**Control of the mean nearest-neighbour distance of Ga4SbN3 (P3m1) through the pressure**

Using r2SCAN+rVV10 in VASP, we searched for the pressure at which Ga4SbN3 (P3m1) has a mean nearest-neighbour distance of 2.0360 Å, within 0.0008 Å. Only 0, 0.5, 1 and 2 GPa are available as settings for the runs.

A first calculation at 0 GPa yields 2.0425 Å.

The current result is too high. Because pressure usually brings the atoms closer together, the search moved to 0.5 GPa, which gave 2.0405 Å.

The linear estimate is 1.63 GPa. The nearest setting we can use is 2 GPa. It gives 2.0341 Å.

The results at 0.5 GPa and 2 GPa bracket the target. A run at 1 GPa, between them, gives 2.0383 Å.

No setting met the tolerance. The target of 2.0360 Å lies between the results for 1 GPa and 2 GPa, which are neighbouring settings, but neither result is close enough. The closest is 2 GPa, with 2.0341 Å. A straight line between the two results reaches the target at about 1.55 GPa.